Which of 10 crystals of three elements reaches a bulk modulus of 45.64 GPa, within 4.00 GPa? To answer this, the bulk modulus is computed with PET-OMAD-S in UPET for one candidate at a time. The following table gives the mean nearest-neighbour distance of the candidates, taken from calculations made earlier.

```
candidate         mean nearest-neighbour distance (Å)
TaMo2B6 (P6/mmm)                                 1.97
GaAlAs2 (I-42d)                                  2.46
Mg4Tl3Ag (Im-3m)                                 3.06
Mg3ZnSe4 (P-43m)                                 2.50
ZrTiSi2 (Pmn2_1)                                 2.52
LaTaO4 (C2/c)                                    1.99
NbAlC2 (P6_3mc)                                  2.02
Pb5Te4S (I4/mmm)                                 3.10
Ga3AsP2 (Imm2)                                   2.37
Ti2CuAg (P4mm)                                   2.66
```

Since, among crystals of three elements, the bulk modulus has mostly been lower where the mean nearest-neighbour distance is larger, the workflow takes this into account when choosing the next candidate.

1. For Ti2CuAg, the first crystal calculated, the bulk modulus is 127.76 GPa.
2. Since the result lies above the target, a crystal with a larger mean nearest-neighbour distance is taken next: Pb5Te4S, at 3.10 Å, which gives 41.29 GPa.
3. Drawing a straight line through the two most recent results places the target near a mean nearest-neighbour distance of 3.08 Å. The nearest remaining crystal is Mg4Tl3Ag, at 3.06 Å, which yields 44.82 GPa.

The calculation for Mg4Tl3Ag gives 44.82 GPa, which meets the target. In total, three runs were needed.